### Films with (001) faces screened for a given density of states near the Fermi level

Calculations with PBEsol in Quantum ESPRESSO were run one candidate at a time to find which of 13 films with (001) faces had a density of states near the Fermi level of 1.0 states/eV per atom, within 0.1 states/eV per atom. Before the search began, we collected the mean nearest-neighbour distance of each candidate from earlier calculations, as shown in the table.

```
candidate        crystal structure                     film  mean nearest-neighbour distance (Å)
Nb3Zn2(001)                      –   8 Å, Zn at the surface                                2.780
Zr2AlN3(001)                I4/mmm                   20.0 Å                                2.080
Fe2SiGe(001)                  P2_1                    4.5 Å                                2.305
Ru(001)                        fcc                    5.6 Å                                2.615
MnAl12(001)                   Im-3                    7.4 Å                                2.594
BaPtSi(001)                  P2_13                    9.9 Å                                2.585
TiN(001)                 rock salt                    6.3 Å                                2.041
Ti3Nb2C5(001)                    –  11 Å, Nb at the surface                                2.080
CrAl2FeGe2(001)              P-4m2                   23.0 Å                                2.508
NbC(001)                 rock salt                   13.3 Å                                2.168
FeNi2Ru(001)                     –   9 Å, Ru at the surface                                2.477
HfTi2N3(001)                  Immm                   18.3 Å                                2.107
LaYS2(001)                       –  11 Å, La at the surface                                2.738
```

Previous results for films with (001) faces pointed to a higher density of states near the Fermi level in those with a larger mean nearest-neighbour distance, and this served as the guide for the search. We started with MnAl12(001), which gave 0.4 states/eV per atom. With the result too low, we chose Nb3Zn2(001), whose mean nearest-neighbour distance of 2.780 Å was larger. Its calculation gave 1.0 states/eV per atom. This crystal met the requirement, and no further candidates were checked.